For BN (single layer), the biaxial strain in its plane giving a mean nearest-neighbour distance of 1.4555 Å within 0.0020 Å is located by calculations with non-SCC DFTB+LJ in DFTB+ 25.1. Calculations are available only at the following settings: 0, +1, +2 and +3 %.

Run 1 is made at +1 % and gives 1.4706 Å. It is known that stretching a crystal usually moves its atoms apart. As the value was too high, the search moved to 0 %, and the result was 1.4561 Å. This lies within the tolerance of the target value, and the search ends here.